The target is a volume per atom of 9.820 Å³ (within 0.010 Å³) for CaHfAl2O6 (Imm2). Calculations with PET-OMAD-S in UPET locate the required strain along [100] under uniaxial stress. Runs are available at -1.2, 0, +1.2 and +2.4 % and at no intermediate values.

A first calculation at 0 % returns 9.895 Å³. Because stretching a crystal usually gives it more volume, a result that is too high points to -1.2 % as the next setting. This run gives 9.826 Å³. The result agrees with the target of 9.820 Å³ within the tolerance, and the search is complete.